## BP (wurtzite): adjusting share of B replaced by Al to reach a target maximum zone-centre vibration frequency

We look for the share of B replaced by Al that brings the maximum zone-centre vibration frequency of BP (wurtzite) to 613.01 cm⁻¹, within 20.00 cm⁻¹, calculating each setting with PBE in the unnamed plane-wave code. We can only run the calculations at 0, 33.3, 50, 83.3 and 100 %.

Run one is at 100 %. It gives 425.65 cm⁻¹. The value from the first run, made at the extreme setting, is too low. With only one direction left, we take 83.3 % next. The result is 612.75 cm⁻¹. The value lies within the tolerance of the target, so no further runs are needed.